The question addressed here is which of 16 crystals of three elements reaches a density of 5.8 g/cm³, allowing a deviation of 0.2 g/cm³. Candidates were calculated singly with PBEsol in VASP. The mean atomic mass is available for all candidates and is tabulated here.

```
candidate     structure  mean atomic mass (u)
TiAlSi             Fdd2                 34.31
PbClF            P4/nmm                 87.22
TiCoSi             Pnma                 44.96
LaRhSn            P-62m                120.18
Ru2W3Si10          C2/m                 68.97
ZnSnAs2           I-42d                 83.48
Pd2SeO             Fmmm                 76.95
Ni3Ag3Sn2         P-4m2                 92.14
ZrTiO4            P-4m2                 33.85
TiAlRu6            Pmm2                 85.16
GdNiBi     half-Heusler                141.64
Mo2P2O             R-3m                 53.97
NiRuSi2          P4/mmm                 53.98
LiLa2Ag3           R-3m                101.39
Al6CuIr           P-6m2                 52.21
TbZn2Al         Heusler                 79.17
```

Earlier results for crystals of three elements show that those with a higher mean atomic mass mostly have a higher density. This tendency guides the choice of the next candidate.

1. The first candidate is PbClF, whose density comes out as 7.3 g/cm³.
2. To lower the result, a candidate with a lower mean atomic mass is needed. Ru2W3Si10, at 68.97 u, gives 8.7 g/cm³.
3. Contrary to the rule of thumb, the result for Ru2W3Si10 moved away from the target, so the mean atomic mass is evidently not the only factor. The search continues. The next candidate is ZrTiO4, selected for its lower mean atomic mass of 33.85 u, since the previous value was too high. Its result is 5.4 g/cm³.
4. Linear estimate from the last two results: a mean atomic mass of about 38.11 u. The closest remaining candidate is TiAlSi, at 34.31 u. It gives 3.8 g/cm³.
5. Against the rule of thumb, TiAlSi takes the result further from the target. This indicates that the mean atomic mass does not account for everything, and the search is continued. To raise the result, a candidate with a higher mean atomic mass is needed. NiRuSi2, at 53.98 u, gives 7.7 g/cm³.
6. Linear estimate from the last two points: target at a mean atomic mass of about 44.40 u. Closest remaining candidate: TiCoSi, at 44.96 u. Result: 5.9 g/cm³.

This crystal meets the target within the tolerance and is the one sought.